This search varies the pressure for Sr2ZrTiO6 (P4/mmm) until its minimum direct gap comes within 0.01 eV of 2.51 eV. Each run uses PBEsol in FLEUR MaX-R8.1. The crystal structures come from an earlier relaxation with PBE. Runs are possible only at 0, 5, 10 and 15 GPa.

We start at 0 GPa and get 2.38 eV. The first run sits at an end of the available range, and its value is too low. This leaves settings on one side only. The next run uses 5 GPa and gives 2.45 eV. A straight line through the last two results puts the target at roughly 9.3 GPa. At 10 GPa, the nearest setting available, the value is 2.51 eV. That is within the tolerance. The search ends after three runs.

Here are the runs, listed in the order in which they were carried out.

| pressure (GPa) | minimum direct gap (eV) |
|---|---|
| 0 | 2.38 |
| 5 | 2.45 |
| 10 | 2.51 |